### Picking from crystals that contain tungsten the crystal closest to a target density of states near the Fermi level

Target: a density of states near the Fermi level of 0.606 states/eV per atom, give or take 0.020 states/eV per atom. Candidates: 12 crystals that contain tungsten. Method: PBEsol in VASP, one crystal per run. Known volumes per atom of the candidates, from earlier calculations:

```
candidate,structure,volume per atom (Å³)
NbW,Fd-3m,16.4
NbW2Si3Ge3,I4mm,14.5
Ru2WMo,P4/mmm,14.5
Ta2WMo2,Fmmm,16.3
NbWMo,I4mm,16.1
HfW2Si6,C2/m,14.2
ReW3,Immm,15.4
TaWSi,P3m1,16.3
Sr2CrWO6,Fm-3m,11.8
CaWO3,cubic perovskite,12.2
AlW2N3,P-6m2,9.8
ZrW2C3,Immm,10.9
```

Earlier results on crystals that contain tungsten link the two properties. Where the volume per atom is larger, the density of states near the Fermi level is mostly higher as well, and this guides which candidate to try.

We start with HfW2Si6, which gives 0.217 states/eV per atom. Too low. So next a crystal with a larger volume per atom: NbW, whose volume per atom is 16.4 Å³. It gives 0.620 states/eV per atom. This crystal meets the condition, and the search ends here.